Among 13 crystals that contain fluorine, the search is for a crystal with an elastic constant C12 of 20 GPa, within 2 GPa, and the candidates are taken one by one and calculated with SevenNet-0 using SevenNet 0.13.0.

As a starting point, the table below collects the volume per atom of each candidate, as obtained in earlier calculations.

```
candidate,structure,volume per atom (Å³)
CsNaPb2F6,R3,20.8
MgGa2N2F2,F-43m,12.7
RbNaBeF4,P6_3,17.1
Na5Br4F,I4/mmm,26.9
MgSc2N2F2,F-43m,13.7
LaH2F,P6/mmm,17.6
Pb2ClF3,R3m,21.7
K2NiAgF6,Fm-3m,15.2
NaYF4,R-3m,14.4
YHF2,P4/mmm,21.0
Na2LiAlF6,Fm-3m,11.3
AgHF2,R-3m,14.5
MgIn2N2F2,F-43m,15.0
```

For crystals that contain fluorine, earlier results indicate that a larger volume per atom mostly comes with a lower elastic constant C12. This relation is used to direct the search.

1. The search begins with LaH2F, whose elastic constant C12 comes out as 42 GPa.
2. With the value too high, the next choice is Pb2ClF3, which has a larger volume per atom of 21.7 Å³ and gives 28 GPa.
3. Since this is too high, a crystal with a larger volume per atom is taken next: Na5Br4F, with a volume per atom of 26.9 Å³, which gives 21 GPa.

This crystal is therefore the one that was sought, and the search ends here.